Among 13 crystals that contain tungsten, a crystal with a formation energy of 0.319 eV/atom, within 0.030 eV/atom, is sought. Calculations with PET-OMat-S in UPET are carried out for one candidate after another.

The following table lists the candidates together with their volume per atom, taken from earlier calculations.

| candidate | volume per atom (Å³) |
|---|---|
| Al5W (R32) | 15.44 |
| VW2MoSi8 (Cmmm) | 13.48 |
| TiNbW2Si4 (Pmm2) | 15.31 |
| LaWN3 (R3c) | 13.14 |
| W3Mo (Cmmm) | 16.08 |
| ZrW2N3 (P-3m1) | 10.87 |
| WPb3S6 (Fm-3m) | 26.18 |
| WB (Cmcm) | 10.50 |
| Au5W3 (Im-3m) | 17.16 |
| VW2CN2 (P3m1) | 9.96 |
| Nb4W3 (R-3m) | 17.85 |
| Rh2WMo (P4/mmm) | 14.85 |
| WMo5 (P2/m) | 15.85 |

The choice was guided by earlier results for crystals that contain tungsten, in which the formation energy is mostly higher where the volume per atom is larger. For the first candidate, TiNbW2Si4, a value of -0.221 eV/atom is found. Since the value is too low, a candidate with a larger volume per atom is chosen. Nb4W3 (17.85 Å³) gives 0.333 eV/atom. Nb4W3 gives 0.333 eV/atom and thus meets the target of 0.319 eV/atom, after two runs in total.